The question addressed here is at which pressure the density of In2TeS (R-3m) reaches 6.645 g/cm³, within 0.020 g/cm³, and it is answered by PBEsol calculations in GPAW 26.7.0. Calculations are available only at 0, 1, 2 and 4 GPa, so the answer can be given only in terms of these settings.

Starting at 0 GPa, the first run returns 6.430 g/cm³.

It is established that pressure raises the density. As the value found up to this point is too low, the search continued at 2 GPa, where the calculation gave 6.642 g/cm³. No further calculation is required, as this result already lies within the tolerance.